The volume per atom of Ba2TiSnO6 (P4/mmm) is to be brought to 13.482 Å³, within 0.010 Å³, by choosing the strain along [100] under uniaxial stress. Rigid-ion Morse calculations in LAMMPS 22 Jul 2025 are used. Calculations are available only at 0, +1, +2 and +3 %.

The search starts at 0 %. This gives 13.415 Å³. The last result was too low. In general, stretching a crystal usually gives it more volume. This led to +2 % as the next setting, with a result of 13.554 Å³. A linear estimate from the last two runs puts the target near +1.0 %. The closest setting is +1 %, which gives 13.485 Å³. The result lies within the tolerance. No further runs were needed.